In this section, the biaxial strain in its plane was sought at which the band gap of As4P3I3 (single layer) reached 0.351 eV to within 0.004 eV. The runs were made with PBE in GPAW. Only the settings 0, +1, +2 and +4 % were open to calculation.

A first run was made at 0 %. It gave 0.382 eV. The first run used the extreme setting at one end of the available range, and its value was already too high. Only settings on one side of it could therefore bring the value down, and the next run used +2 %, which gave 0.345 eV. The target was bracketed by the runs at 0 % and +2 %. A run at +1 %, which lay between them, gave 0.354 eV. With this value inside the tolerance, the search was complete after three runs. Between the runs, a value of exactly 0.351 eV was estimated to lie at about +1.33 %.

All calculations mentioned in this section appear below, listed in the sequence in which they were run.

```
strain (%)  band gap (eV)
0                   0.382
2                   0.345
1                   0.354
```